Energy above the undeformed crystal of TiC (rock salt) as a function of biaxial strain in the plane normal to [111]

For TiC (rock salt), we look for the biaxial strain in the plane normal to [111] at which the energy above the undeformed crystal equals 11 meV/atom within a tolerance of 1 meV/atom. The answer is found by running r2SCAN calculations in the unnamed code at several settings. The settings available for runs are -2.5, -2.08, -1.67, -1.25, -0.83 and -0.42 %, and each run uses exactly one of them.

At -2.5 %, the starting point, the calculation yields 24 meV/atom. The value so far was too high, and since the energy rises as the crystal is deformed further, the search moved to -1.25 %, which gave 6 meV/atom. Because the values at -2.5 % and -1.25 % lie on either side of the target, the next point is chosen at -1.67 %, between them. It gives 11 meV/atom. That result lies close enough to the target of 11 meV/atom, and no further runs were needed.

The runs described above are summarised in the table that follows, listed in the order in which they were run.

```
strain (%)	energy above the undeformed crystal (meV/atom)
-2.5	24
-1.25	6
-1.67	11
```